A target density among crystals that contain strontium

SevenNet-l3i5 calculations in SevenNet 0.13.0 are run on 13 crystals that contain strontium, one at a time, until one shows a density of 4.839 g/cm³ within 0.100 g/cm³.

The mean atomic mass of each candidate is already known:

\begin{tabular}{lr}
\hline
candidate & mean atomic mass (u) \\
\hline
SrBiClO2 (Cmcm) & 72.81 \\
SrTi2PbO6 (Pmn2\_1) & 48.65 \\
SrO (rock salt) & 51.81 \\
Sr2MgIrO6 (Fm-3m) & 48.78 \\
SrTa2PbO6 (Fm-3m) & 75.27 \\
SrZrO3 (I4/mcm) & 45.37 \\
Sr2ZrSi2O8 (P4bm) & 34.66 \\
Sr2TaGaO6 (P4/mbm) & 52.19 \\
SrTi2SnO6 (P4mm) & 39.81 \\
Sr2AgO4 (I4/mmm) & 49.59 \\
Sr3Zr2HfO9 (Cmmm) & 51.19 \\
SrCaRu2O6 (P4/mmm) & 42.58 \\
Sr2TiSi2O8 (P4bm) & 31.33 \\
\hline
\end{tabular}

The choice follows a trend from earlier results for crystals that contain strontium: where the mean atomic mass is higher, the density is mostly higher as well. We begin with SrZrO3. Its density comes out as 5.234 g/cm³. The last result is above the target, so SrCaRu2O6 follows, whose mean atomic mass of 42.58 u is lower. It yields 5.710 g/cm³. The result for SrCaRu2O6 moved away from the target, against the rule of thumb, so the mean atomic mass is not all that counts. The search continues. Since the value exceeds the target, we pick Sr2TiSi2O8, with a lower mean atomic mass of 31.33 u. Its result is 3.672 g/cm³. A straight line through the two latest results reaches the target at a mean atomic mass near 37.77 u. SrTi2SnO6 has the closest mean atomic mass of the remaining crystals, 39.81 u, and yields 4.856 g/cm³. This crystal is the match, and the search concludes.